## Search over pressure for a chosen volume per atom of B2AsN (P-4m2)

The volume per atom of B2AsN (P-4m2) was to be brought to 9.19 Å³, within 0.02 Å³, by choosing the pressure. Each run used r2SCAN in GPAW. Runs were possible only at 0, 3, 6 and 9 GPa.

A first calculation at 0 GPa returned 9.56 Å³. It is known that pressure lowers the volume per atom. Because the current value was too high, 6 GPa was chosen next. It gave 9.30 Å³. A straight line through the two latest runs gave about 8.5 GPa for the target, so the next run was at 9 GPa, the closest available. It gave 9.18 Å³. This was within the tolerance, and the search for 9.19 Å³ ended after three runs.